# Ru (hcp): locating a target volume per atom as a function of isotropic strain

The isotropic strain required for the volume per atom of Ru (hcp) to reach 13.88 Å³, within a tolerance of 0.10 Å³, is located by a series of r2SCAN runs in the unnamed plane-wave code. The search was confined to the discrete settings -0.73, 0, +0.77, +1.72 and +5.56 %.

An initial run at +1.72 % yields 14.23 Å³.

The current value was too high. Given that a stretched lattice has more volume per atom, a run at +0.77 % was carried out, and 13.83 Å³ was found.

The tolerance is therefore satisfied, and the search was completed after two runs.

An interpolated setting of about +0.889 % is obtained for a value of exactly 13.88 Å³.